For ZrHfO4 (P-4m2), the pressure is varied until the minimum optical phonon frequency comes to 110.08 cm⁻¹ within 2.00 cm⁻¹. Runs use VASP with r2SCAN. Each run must use one of the following settings: 0, 2.5, 5 and 10 GPa.

Starting at 10 GPa, the result is 129.23 cm⁻¹. The value from the first run, made at an end of the range, is too high. The settings left all lie on one side. The next run uses 5 GPa and yields 110.33 cm⁻¹. That is close enough to 110.08 cm⁻¹, and no further runs are made.